The question: at which biaxial strain in the (001) plane does the volume per atom of Si3Sn (P-4m2) reach 24.918 Å³, within 0.030 Å³? Calculations with optB88-vdW in SIESTA 5.4.2 answer it. Runs are available only at -0.75, 0, +0.75 and +1.5 %.

First run: at −0.75 %, the result is 24.255 Å³. So far the value is too low. We know that stretching a crystal usually gives it more volume. The search therefore moves to +0.75 %. The result is 24.707 Å³. By a linear estimate, the target lies at about +1.45 %. The nearest setting available is +1.5 %, which yields 24.924 Å³. This falls within the tolerance. No further runs are needed.